Target volume per atom for WMoN2 (P6_3/mmc): a search over biaxial strain in the (0001) plane

Using PBE in the unnamed plane-wave code, I look for the biaxial strain in the (0001) plane at which WMoN2 (P6_3/mmc) reaches a volume per atom of 9.934 Å³, within 0.020 Å³. Runs are available at -1.5, -0.75, 0, +0.75 and +1.5 % and at no other settings.

The first run, at 0 %, gives 10.165 Å³. Result so far: too high. It is known that stretching a crystal usually gives it more volume, which points to −0.75 %. That run gives 10.056 Å³. A linear estimate from the two latest runs gives about −1.59 %. The closest setting I can use is −1.5 %. It gives 9.945 Å³. This meets the target within the tolerance, which ends the search after three runs.